Finding the thickness of a film with (110) faces that gives PbSe (rock salt) a set electron affinity

The question is which thickness of a film with (110) faces brings the electron affinity of PbSe (rock salt) to 3.533 eV, within 0.040 eV. Each run uses LDA in Quantum ESPRESSO 7.5. Runs can be made at 4.4, 8.7, 13.1 and 17.4 Å and at no other settings.

Starting at 13.1 Å gives 4.133 eV.

This is above the target. To find the direction, a second run follows at 4.4 Å, giving 3.539 eV. That meets the target of 3.533 eV within tolerance. The search stops here, after two runs.